Which of 12 crystals that contain lead has a longitudinal speed of sound of 3.996 km/s, within 0.070 km/s? We calculate the longitudinal speed of sound for one candidate at a time, with vdW-DF-cx in SIESTA 5.4.2. We already know the mean atomic mass for each candidate:

| candidate | structure | mean atomic mass (u) |
|---|---|---|
| HgPbTe2 | R-3m | 166 |
| Sn2PbSe2S | P3m1 | 106 |
| PbTe | rock salt | 167 |
| Pb2SeS | R-3m | 131 |
| GePbSeS | R3m | 98 |
| Ba3PbO | Pm-3m | 127 |
| Sr3PbO | Pm-3m | 97 |
| PbSe | NiAs type | 143 |
| YPbPTe | P4/mmm | 114 |
| YPb3 | Cu3Au type | 178 |
| YPbPS | P4/mmm | 90 |
| Ca3PbO | Pm-3m | 69 |

The choice follows a trend from earlier results for crystals that contain lead: a higher mean atomic mass mostly comes with a lower longitudinal speed of sound. HgPbTe2 goes first. It gives 2.789 km/s. Below the target. Next comes Sn2PbSe2S, with a lower mean atomic mass of 106 u. It gives 3.881 km/s. We draw a straight line through the last two points. It predicts the target near a mean atomic mass of 100 u. The closest remaining candidate is GePbSeS (98 u). Its result is 3.957 km/s. This crystal fits the target of 3.996 km/s. We end the search here.